# Searching crystals that contain sulfur for a target bulk modulus

The aim is to find, among 11 crystals that contain sulfur, a crystal whose bulk modulus comes to 58.4 GPa within 3.0 GPa. The bulk modulus of one candidate at a time is calculated with PET-OMat-S in UPET.

Earlier calculations supply the mean nearest-neighbour distance of the candidates, and the table below gathers these values.

\begin{tabular}{lr}
\hline
candidate & mean nearest-neighbour distance (Å) \\
\hline
ZnHgS2 (P3m1) & 2.42 \\
Zn3Ga3Sb2AsS3 (Cm) & 2.44 \\
TaCu2AgTe2S2 (P2) & 2.43 \\
Ni3Bi3S8 (R-3m) & 2.36 \\
NiS3 (Pmmm) & 2.41 \\
ZnIn3Se3S (Pm-3m) & 2.87 \\
Cd5HgTe5S (Cm) & 2.77 \\
InCo3PbS2 (R-3m) & 2.32 \\
In2Se2S (Imm2) & 2.52 \\
Cd6TeSe4S (P3m1) & 2.67 \\
Fe4Sb3AsS4 (P1) & 2.30 \\
\hline
\end{tabular}

For crystals that contain sulfur, earlier results show that the mean nearest-neighbour distance and the bulk modulus mostly move in opposite directions, with a larger mean nearest-neighbour distance usually meaning a lower bulk modulus. This pattern guided which candidates were tried.

1. Calculating Zn3Ga3Sb2AsS3 first yields a bulk modulus of 53.3 GPa.
2. That result is too low, so the next candidate is a crystal with a smaller mean nearest-neighbour distance: NiS3, whose mean nearest-neighbour distance is 2.41 Å. It gives 110.7 GPa.
3. To bring the value down, the search turns to TaCu2AgTe2S2, which has a larger mean nearest-neighbour distance of 2.43 Å. Its result is 30.1 GPa.
4. Since the value lies below the target, the search moves to a smaller mean nearest-neighbour distance and takes ZnHgS2 (2.42 Å), which yields 57.8 GPa.

With this the search ended, since this crystal meets the target of 58.4 GPa, after four runs in total.